### Searching crystals of space group P3m1 for a crystal with a wanted minimum direct gap

We search 13 crystals of space group P3m1 for one with a minimum direct gap of 2.1 eV (to within 0.1 eV), calculating candidates one by one with r2SCAN in GPAW. Earlier calculations provide the following volumes per atom for the candidates.

<table>
<tr><th>candidate</th><th>volume per atom (Å³)</th></tr>
<tr><td>Si5Ge3</td><td>21.12</td></tr>
<tr><td>AlIn3AsP3</td><td>24.95</td></tr>
<tr><td>Ga5InN6</td><td>12.29</td></tr>
<tr><td>AlGa4InSb6</td><td>29.80</td></tr>
<tr><td>GaAlP2</td><td>20.59</td></tr>
<tr><td>B3AsP2</td><td>12.34</td></tr>
<tr><td>ZnHgTeSe</td><td>28.89</td></tr>
<tr><td>MgHg2S3</td><td>25.08</td></tr>
<tr><td>Zn2Pb2SeS3</td><td>26.87</td></tr>
<tr><td>Mg3Zn3Te5S</td><td>29.08</td></tr>
<tr><td>ZnSe</td><td>22.56</td></tr>
<tr><td>ZnHgTeS</td><td>27.01</td></tr>
<tr><td>ZnCdSe2</td><td>25.62</td></tr>
</table>

For crystals of space group P3m1, earlier results suggest that the minimum direct gap is mostly smaller where the volume per atom is larger, and the search follows this trend.

Our first calculation, for Mg3Zn3Te5S, yields 1.9 eV.

Since the value falls short, we try Zn2Pb2SeS3, whose volume per atom is smaller at 26.87 Å³. It gives 1.4 eV.

For Zn2Pb2SeS3, the value went the wrong way despite its volume per atom, which shows that other factors matter too. The search goes on. Since the value falls short, we try ZnSe, whose volume per atom is smaller at 22.56 Å³. It gives 1.9 eV.

A straight line through the last two results puts the target at a volume per atom of about 20.84 Å³. The closest remaining candidate is GaAlP2 (20.59 Å³), which gives 2.1 eV.

This crystal is the one we were looking for, and the search ends here after four runs.